### Setting the minimum direct gap of BPO4 (P3_121) by way of the biaxial strain in the (0001) plane

The question is at what biaxial strain in the (0001) plane the minimum direct gap of BPO4 (P3_121) equals 6.968 eV, give or take 0.010 eV. Each run is a PBEsol calculation in VASP 6.6.1. Keep in mind that runs are restricted to 0, +1, +2 and +3 %.

Run one is at +2 % and yields 7.044 eV. The value is above the target. To see which way the setting acts, we try +3 % and get 6.970 eV. This meets the target, and we stop.